Tuning the lattice parameter c of Ga3InSe2S2 (P3m1) by pressure

The target is a lattice parameter c of 15.27 Å for Ga3InSe2S2 (P3m1), with a tolerance of 0.04 Å. The setting varied is the pressure. Each run uses PBE+D3(BJ) in VASP. Only the settings 0, 1, 2, 3 and 4 GPa were available for the runs.

A first calculation at 2 GPa returns 15.43 Å.

The value obtained so far is too high. Since pressure usually shortens the lattice parameters, the search moves to 3 GPa. This run gives 15.29 Å. The tolerance is met, and the search stops after two runs.